We search 13 crystals of space group Cmc2_1 for one with a transverse speed of sound of 1.6 km/s, within 0.1 km/s. One candidate at a time is calculated with PET-OMAD-S in UPET 0.3.1.

The following table gives the mean nearest-neighbour distance of the candidates, taken from earlier calculations.

```
candidate  mean nearest-neighbour distance (Å)
Pt4Si3Ge                                  2.43
Si2As2O                                   1.94
Si2SnC3                                   1.93
LiSnSb                                    2.94
Mg2HgSe2S                                 2.50
CdHg2Se2S                                 2.57
MoAsP                                     2.36
Si2N2O                                    1.67
In3AsP2                                   2.56
Sc2AlN3                                   1.97
HfSi2C3                                   1.93
Si2P2O                                    1.89
AlGa2As3                                  2.45
```

For crystals of space group Cmc2_1, earlier results give a useful rule: when the mean nearest-neighbour distance is larger, the transverse speed of sound is mostly lower. The choice below follows this rule.

First, MoAsP is calculated. The result is a transverse speed of sound of 3.6 km/s. Too high. Following the rule of thumb, we pick LiSnSb, with a larger mean nearest-neighbour distance of 2.94 Å. The result is 1.6 km/s. The value is within the tolerance. This crystal is therefore the one sought, and the search ends after two runs.